Question: at which biaxial strain in the (001) plane does the volume per atom of Al4Ga2As3P3 (Pm) reach 21.31 Å³, within 0.02 Å³? Answered by calculations with MACE-MPA-0+D3(BJ) in MACE 0.3.16. Only the following settings are open for runs: -1.5, -1, -0.5 and 0 %.

First run at 0 %: 21.44 Å³. Value too high at this point. Because stretching a crystal usually gives it more volume, the correction points toward -1 %. Run at -1 %: 21.16 Å³. A straight line through the last two runs reaches the target at about -0.46 %. Nearest available setting -0.5 %: 21.30 Å³. That meets the target 21.31 Å³ within tolerance. Search stopped after three runs.